Here I try to find, out of 11 crystals of space group Pmc2_1, one whose mean nearest-neighbour distance is 2.48 Å within 0.02 Å. Each candidate is calculated separately with PET-OMat-S in UPET. The mean atomic mass of each candidate is already known and is listed below.

| candidate | mean atomic mass (u) |
|---|---|
| GaInAsN | 68.37 |
| Al2SbAs | 62.66 |
| GaAlAs2 | 61.64 |
| Cd2TeSe | 107.85 |
| ZrHfNb2N4 | 63.94 |
| TiTaSi2 | 71.25 |
| Ga2SbAs | 84.03 |
| Co4SiGe | 56.07 |
| InAlSb2 | 96.33 |
| Hf2SiGe | 114.42 |
| In2SbAs | 106.58 |

My choice was guided by earlier results for crystals of space group Pmc2_1. In these, a higher mean atomic mass mostly comes with a larger mean nearest-neighbour distance. For Al2SbAs, the first candidate, I get 2.54 Å. The result is too high. I move to a lower mean atomic mass and try Co4SiGe (56.07 u), which gives 2.33 Å. The last two results, joined by a straight line, suggest a mean atomic mass of about 60.78 u. I take GaAlAs2 (61.64 u) as the nearest candidate left and get 2.48 Å. So this crystal is the one I was looking for, found after three runs.